At which pressure does the lattice parameter a of Cs2AgBiCl6 (Fm-3m) reach 10.312 Å, within 0.020 Å? Answered by PBEsol calculations in GPAW. Choice of setting is restricted to 0, 1, 2 and 4 GPa.

First run at 1 GPa: 10.560 Å.
So far the value is too high. It is known that pressure usually shortens the lattice parameters, so the next run uses 2 GPa and gives 10.470 Å.
The last two points, joined by a straight line, give about 3.8 GPa. Closest available is 4 GPa, giving 10.320 Å.
That meets the target of 10.312 Å within tolerance after three runs. Search complete.